At what pressure does CuAu (P4/mmm) reach a lattice parameter c of 3.497 Å, to within 0.004 Å? Calculations with PBEsol in VASP 6.6.1 answer this. Any answer must be taken from the settings that can actually be run, which are 0, 3, 6, 9 and 12 GPa.

A first calculation at 0 GPa yields 3.565 Å.

The current value is too high. It is known that pressure usually shortens the lattice parameters, so 3 GPa is the sensible next step. The run at 3 GPa gives 3.540 Å.

A linear estimate from the last two runs gives about 8.2 GPa. The nearest setting we can use is 9 GPa, and it yields 3.495 Å.

The result lies within the tolerance, which ends the search after three runs.